**Screening crystals that contain magnesium for a target maximum zone-centre phonon frequency without LO shift**

One by one, 11 crystals that contain magnesium can be calculated with PET-OMAD-S in UPET 0.3.1. The question is which of them has a maximum zone-centre phonon frequency without LO shift of 198.7 cm⁻¹, within 10.0 cm⁻¹. The mean atomic mass of every candidate is already known and listed below.

| candidate | structure | mean atomic mass (u) |
|---|---|---|
| MgZnW2O8 | P2 | 49 |
| Li2Mg3As2S | P4/mmm | 34 |
| Mg4TeSeS2 | Cmmm | 46 |
| Mg2BeCd2Te5 | R3m | 92 |
| Mg4TeSe2S | P3m1 | 52 |
| MgCu2Te3 | P3m1 | 89 |
| MgTe | wurtzite | 76 |
| SrMg2Si2 | P-3m1 | 38 |
| MgScSe2I | I-4m2 | 71 |
| MgPdBi | half-Heusler | 113 |
| MgHfSb2 | R-3m | 112 |

Within crystals that contain magnesium, earlier results link a higher mean atomic mass to a lower maximum zone-centre phonon frequency without LO shift in most cases. That link steers the choice.

For MgTe, the first candidate, the result is 259.1 cm⁻¹. The value is above the target, so the next choice is Mg2BeCd2Te5, with a higher mean atomic mass of 92 u, and it gives 463.4 cm⁻¹. Here the rule of thumb fails: Mg2BeCd2Te5 takes the result away from the target. Clearly the mean atomic mass is not the whole story, and the search goes on. Since the result is too high, the search turns to MgPdBi, whose mean atomic mass is higher at 113 u. Its result is 202.7 cm⁻¹. That matches the target of 198.7 cm⁻¹ within the tolerance, so the search ends with this crystal.